The question considered here is which of 14 crystals that contain aluminium reaches a mean nearest-neighbour distance of 2.57 Å to within 0.03 Å. Calculations in UPET with PET-OMat-S address it, candidate by candidate.

The mean atomic mass of each candidate is already known and is listed in the following table.

| candidate | structure | mean atomic mass (u) |
|---|---|---|
| Al4Ni3Cu | P4/mmm | 43.44 |
| SrCaHfAlO6 | F-43m | 42.92 |
| Al4NiRu | R-3m | 44.62 |
| AlCd | R-3m | 69.70 |
| CaLiAlP2 | Pmmm | 27.19 |
| EuAl3Ga | I4mm | 60.53 |
| AlAgHg2S4 | I-42m | 83.03 |
| TiAl3 | P6_3/mmc | 32.20 |
| Al5As2P3 | R3m | 37.77 |
| Al3InN4 | I4/mmm | 31.47 |
| ScAlBN3 | P3m1 | 20.79 |
| AlGa2P3 | Cc | 43.23 |
| Al3Ni4Sn | Im-3m | 54.30 |
| AlIn5As6 | Immm | 87.55 |

Among crystals that contain aluminium, a higher mean atomic mass has generally been found to accompany a larger mean nearest-neighbour distance in earlier results. The selection of candidates is guided accordingly. The calculation for ScAlBN3, taken first, gives 1.77 Å. Since the result falls short of the target, the next candidate is chosen with a higher mean atomic mass. This is AlCd, with a mean atomic mass of 69.70 u, and its calculation yields 2.95 Å. Linear estimation from the two latest results indicates a mean atomic mass of about 53.95 u. Of those remaining, Al3Ni4Sn (54.30 u) is the nearest, and it gives 2.56 Å. The deviation from the target lies within the tolerance. This crystal is accordingly the one sought, found after three runs.